Finding the thickness of a film with (001) faces that gives LiAlO2 (P4_12_12) a chosen ionisation energy

For LiAlO2 (P4_12_12), the ionisation energy should reach 6.414 eV, within 0.010 eV. The task is to find the thickness of a film with (001) faces at which this happens. Each run is an LDA calculation in VASP 6.6.1. The crystal structures had been relaxed with PBEsol before these calculations. The set of possible settings is 4.7, 7.8, 11 and 14.1 Å, and no others can be run.

The first calculation is at 14.1 Å. The result is 6.650 eV. A value above the target at the end of the range leaves only one direction open. The run with 7.8 Å comes next and gives 6.626 eV. The result is closer to the target, but not close enough. I continued in the same direction to 4.7 Å. There the result is 6.407 eV. This result is within the tolerance of the target. The search ends here.